Searching films with (001) faces for a chosen ionisation energy

The aim was to find, among 9 films with (001) faces, one whose ionisation energy is 7.3 eV to within 0.1 eV, calculating candidates one after another with AM05 in SIESTA.

The table below lists the band gap of each candidate, as known from earlier calculations.

| candidate | crystal structure | film | band gap (eV) |
|---|---|---|---|
| RbReO4(001) | I4_1/a | 13.0 Å | 4.20 |
| Zn3SbP5(001) | – | 14 Å, Sb at the surface | 1.29 |
| NaBr(001) | rock salt | 11.9 Å | 4.47 |
| Sn(001) | diamond | 11.6 Å, H-capped | 0.44 |
| Zn3AsP5(001) | – | 14 Å, As at the surface | 1.46 |
| YNbO4(001) | P2/c | 5.3 Å | 4.03 |
| ZrHfO4(001) | P2_1 | 10.5 Å | 2.78 |
| Si(001) | diamond | 4.1 Å, H-capped | 2.10 |
| MgS(001) | rock salt | 10.4 Å | 2.81 |

Earlier results for films with (001) faces show that those with a larger band gap mostly have a higher ionisation energy, which guides the choice among these candidates.

The search began with Sn(001), with a result of 4.7 eV.

This is too low, so we turned to a crystal with a larger band gap: MgS(001), whose band gap is 2.81 eV, gives 5.4 eV.

The value is below the target, and the next candidate therefore has a larger band gap. For RbReO4(001), with 4.20 eV, the result is 7.3 eV.

With this the target of 7.3 eV is met within the tolerance, and this crystal is the answer.